## Screening crystals of space group Pmmn by volume per atom

Using PBEsol in SIESTA 5.4.2, we calculate the volume per atom of 14 crystals of space group Pmmn one after another until one reaches 12.1 Å³ within 0.7 Å³. We list the known mean atomic mass of all candidates below.

| candidate | mean atomic mass (u) |
|---|---|
| Pb2SeS | 131 |
| Nb2O5 | 38 |
| InSb | 118 |
| CdSnSbBr | 108 |
| MgCu2O3 | 33 |
| ZrTiGe2 | 71 |
| MgZnO2 | 30 |
| AlSb | 74 |
| AuPd3Pt | 142 |
| HfTiGe2 | 93 |
| ScTa | 113 |
| Ta2O5 | 63 |
| NiCu | 61 |
| HfNbN2 | 75 |

In earlier results for crystals of space group Pmmn, the volume per atom is mostly larger where the mean atomic mass is higher. This guides which candidate we examine next. The search begins with AlSb, which yields 23.2 Å³. This is too high, so we turn to a crystal with a lower mean atomic mass: MgZnO2, with 30 u, gives 9.6 Å³. The straight line through the last two results meets the target at a mean atomic mass of about 38 u, so Nb2O5, with 38 u, comes next. It gives 13.9 Å³. The last two results place the target at a mean atomic mass of about 35 u on a straight line. Nearest among the remaining crystals is MgCu2O3 (33 u), which gave 9.8 Å³. Search terminated without result. From the results so far and the search rule, the sought crystal should have a mean atomic mass between 33 u and 38 u. None of the untried candidates falls in this interval. Closest value obtained: 13.9 Å³, for Nb2O5.